Our goal here: a volume per atom of 25.61 Å³ for AlIn3AsP3 (Aem2), within 0.01 Å³, by choosing the right strain along [010] under uniaxial stress. All runs are done with SevenNet-0 in SevenNet. Calculations are limited to this set: -1, -0.5, 0, +0.5 and +1 %.

Our starting point is 0 %, with a result of 25.54 Å³.
We know that stretching a crystal usually gives it more volume. With the current value too low, that points towards +0.5 %, and the run there gives 25.59 Å³.
Since the last step went the right way without reaching the target, we try +1 %, further on, which gives 25.64 Å³.
The search ends without a match. The results for +0.5 % and +1 %, which sit next to each other, bracket the target of 25.61 Å³, yet both miss it by more than the tolerance. +0.5 % is closer, at 25.59 Å³, and a linear estimate puts the target at about +0.70 %.